## Target width of the top valence band of BN (zinc blende) and the corresponding isotropic strain

We require the isotropic strain that brings the width of the top valence band of BN (zinc blende) to 7.15 eV (tolerance 0.02 eV). Runs were made with the unnamed code at the PBEsol level. For this study, calculations are possible at -2.5, -2, 0 and +2 % and at no other setting.

At 0 % the result is 6.64 eV. The result falls short of the target, but one run cannot show the trend. A second run at -2 % gives 7.08 eV. A straight line through the last two runs reaches the target at about -2.32 %. The nearest available setting is -2.5 %, which gives 7.20 eV. The target of 7.15 eV falls between the results for the neighbouring settings -2.5 % and -2 %. Neither is within tolerance, so the search closes with no setting found. The best available is -2.5 % at 7.20 eV, and a straight-line estimate puts the target near -2.29 %.